Finding the share of Ca replaced by Mg that gives CaO (rock salt) a desired volume per atom

At which share of Ca replaced by Mg does the volume per atom of CaO (rock salt) come to 10.559 Å³, within a tolerance of 0.200 Å³? To answer this, a series of PBEsol calculations was run in Quantum ESPRESSO. Calculations are available only at 0, 25, 50, 75 and 100 %, so the answer can be given only in terms of these settings.

A first calculation at 0 % gives a value of 13.552 Å³. With the first run at one end of the range producing a value that was too high, only settings lying on one side were left to examine. Of these, 50 % came next, and the result was 11.744 Å³. From a straight line through the last two results, the target should be reached at about 83 %, and the run at the nearest available setting, 75 %, yields 10.654 Å³. The result is thus within the tolerance, which concludes the search after three runs.